### Exercise: finding a wanted volume per atom among crystals of space group P2/m

The task is to find, among 11 crystals of space group P2/m, a crystal with a volume per atom of 10.72 Å³, within 0.50 Å³. The volume per atom is computed for one candidate after another, using LDA in SIESTA. The mean atomic mass of each candidate is already known. It is listed below.

| candidate | mean atomic mass (u) |
|---|---|
| Ta3WO8 | 71.22 |
| VMoSn2Se8 | 84.67 |
| TaBiS4 | 86.36 |
| TaWSe4 | 113.45 |
| CuAu3Sn4 | 141.16 |
| TaBiSe4 | 117.64 |
| ZrHf2TiS8 | 62.71 |
| ZrHf3S8 | 73.60 |
| ZrPtSe2S2 | 84.73 |
| TaBiTe4 | 150.05 |
| YAl2InN4 | 39.21 |

For crystals of space group P2/m, earlier results link the mean atomic mass to the volume per atom. A higher mean atomic mass mostly comes with a larger volume per atom. The search follows this trend.

We start with TaWSe4. The calculation gives 20.00 Å³. The result exceeds the target. The next candidate should have a lower mean atomic mass. We take ZrHf2TiS8, whose mean atomic mass is 62.71 u, and obtain 19.91 Å³. We are above the target. We therefore move to a lower mean atomic mass. The candidate YAl2InN4 has 39.21 u and gives 10.67 Å³. That is close enough to 10.72 Å³. This crystal is our answer.